At which thickness of a film with (001) faces does the mean nearest-neighbour distance of Pb (fcc) come to 3.3069 Å, within 0.0030 Å? We answer this with calculations using EAM in LAMMPS 22 Jul 2025. Calculations were possible only at 7.4, 9.8, 12.3 and 14.8 Å.

The search begins at 7.4 Å, with a result of 3.2732 Å. With the first run at an extreme setting and its value too low, every remaining setting lies on one side of it. Of these, we take 12.3 Å next, and it gives 3.3255 Å. The runs at 7.4 Å and 12.3 Å lie on either side of the target, so we go to 9.8 Å between them, which gives 3.3052 Å. That meets the target: at 9.8 Å the value is 3.3052 Å, after three runs in total.